The search covers 12 crystals that contain zinc for a Debye temperature of 202.6 K ± 7.0 K. Each candidate is calculated separately with PBEsol in SIESTA 5.4.2. Mean atomic mass is already known for each candidate:

```
candidate          mean atomic mass (u)
ZnPdPb2O6 (R3)                     68.2
MgZn2CdO4 (Amm2)                   41.4
Mg3ZnO4 (Pm-3m)                    25.3
K2ZnH4 (I4/mmm)                    21.1
Zn2SeS (P-4m2)                     60.4
ZnCoSeO (P3m1)                     54.8
ZnSe (wurtzite)                    72.2
ZnAg3 (R-3m)                       97.2
ZnHgS2 (P3m1)                      82.5
Li2Zn2SbP (P-4m2)                  49.6
ZnHgSe2 (Cm)                      106.0
Y2ZnS4 (spinel)                    53.1
```

Among crystals that contain zinc, a higher mean atomic mass has mostly gone with a lower Debye temperature in earlier results. The search uses this to choose candidates.

Starting with Zn2SeS, the calculated Debye temperature is 285.2 K. To bring the value down, ZnPdPb2O6 (mean atomic mass 68.2 u, so higher) is tried: 287.7 K. For ZnPdPb2O6, the result departs from the target despite its mean atomic mass. The search goes on. ZnHgS2 follows, chosen for its higher mean atomic mass of 82.5 u. Result: 199.8 K. The result lies within the tolerance, so the search stops at this crystal.